### Selecting from silver-doped crystals by substitution energy

The aim is to find, among 11 silver-doped crystals, a crystal whose substitution energy is within 0.060 eV of 1.121 eV. Each candidate is calculated in turn with MACE-MPA-0 in MACE. Earlier calculations give the following values of distance to the site's neighbours for the candidates.

| candidate | crystal structure | defect | mean distance to neighbours (Å) |
|---|---|---|---|
| Lu2CdS4 | spinel | Ag-doped, cell of 28 atoms | 2.604 |
| Al3NiPtRh | Amm2 | Ag-doped, cell of 24 atoms | 2.699 |
| NiCuPd4Sn2 | Pmmm | Ag-doped, cell of 32 atoms | 2.846 |
| AlCu | C2/m | Ag-doped, cell of 30 atoms | 2.682 |
| CaPdBr6 | R-3 | Ag-doped, cell of 32 atoms | 2.714 |
| NaAu2 | cubic Laves | Ag-doped, cell of 24 atoms | 2.817 |
| TiAlRu2 | Heusler | Ag-doped, cell of 32 atoms | 2.723 |
| Li3FeN2 | Ibam | Ag-doped, cell of 24 atoms | 2.423 |
| Ni2PtIrSi4 | Pm | Ag-doped, cell of 32 atoms | 2.698 |
| Zn2Cd2HgS5 | R3m | Ag-doped, cell of 40 atoms | 2.565 |
| Zn4CdTe4Se | Imm2 | Ag-doped, cell of 50 atoms | 2.743 |

Among silver-doped crystals, a larger distance to the site's neighbours has mostly gone with a lower substitution energy in earlier results. The choice is guided by this.

We start with Ag-doped AlCu, whose substitution energy comes out as 0.657 eV. Being too low, the result calls for a smaller distance to the site's neighbours. Ag-doped Zn2Cd2HgS5, with 2.565 Å, gives 1.525 eV. From the last two results, a straight line suggests a distance to the site's neighbours of about 2.619 Å. Ag-doped Lu2CdS4, with 2.604 Å, is nearest among the rest and gives 1.126 eV. It is thus the crystal sought, identified after three runs.